Problem: find a crystal among 8 crystals of space group C2/c with a mean nearest-neighbour distance of 2.2915 Å, within 0.0300 Å. Method: calculate the mean nearest-neighbour distance with revPBE in SIESTA, candidate by candidate.

The mean atomic mass of every candidate is already known and is listed below.

```
candidate  mean atomic mass (u)
CrSeO4                       32
NaBiO2                       66
PtRu2                       132
RhRu2                       102
CaAg2O2                      58
Cr2F5                        28
Ag2PbO2                      91
Cu2PbO2                      73
```

For crystals of space group C2/c, earlier results show that mean atomic mass and mean nearest-neighbour distance mostly rise together: a higher mean atomic mass usually means a larger mean nearest-neighbour distance. The choice follows from this. For the first candidate, Cr2F5, the calculation gives 1.9495 Å. Too low. A higher mean atomic mass should help, so the next candidate is NaBiO2, with a mean atomic mass of 66 u. It gives 2.3017 Å. Since this result lies within the tolerance, this crystal is the one sought.